# Finding the number of layers that gives AlSe (C2/m) the wanted ionisation energy

Task: find the number of layers at which the ionisation energy of AlSe (C2/m) reaches 5.353 eV, within 0.010 eV. We answer this with rev-vdW-DF2 calculations in VASP 6.6.1. You can run the calculation at 1, 2, 3 and 5 layers, but at no other setting.

First we calculate at 5 layers. This gives 5.095 eV.

The first setting was at the edge of the range. Its result is too low. The remaining settings all lie on one side of it. Next comes 3 layers, which gives 5.152 eV.

The result moved toward the target but did not reach it. So we go on to 2 layers and get 5.228 eV.

Right direction, too small a step. We continue to 1 layer. The result is 5.347 eV.

This is close enough to 5.353 eV. We stop after four runs.

For reference, the table below lists the runs in the order in which they were carried out.

| layers | ionisation energy (eV) |
|---|---|
| 5 | 5.095 |
| 3 | 5.152 |
| 2 | 5.228 |
| 1 | 5.347 |